We want to find the biaxial strain in the (100) plane at which HfPtS4 (P2/m) has a density of 6.74 g/cm³, to within 0.02 g/cm³, using rev-vdW-DF2 in Quantum ESPRESSO. Runs are only possible at the following settings: -2.4, -1.2, 0, +1.2 and +2.4 %.

Starting from 0 %, the result is 6.81 g/cm³.

Our current value is too high. Physics points the way here: stretching a crystal usually lowers its density. Following that, we moved to +2.4 % and obtained 6.64 g/cm³.

A straight line through the last two runs reaches the target at about +1.0 %. The nearest available setting is +1.2 %, and it gives 6.73 g/cm³.

This lies within the tolerance of the target, so the search ends here, after three runs.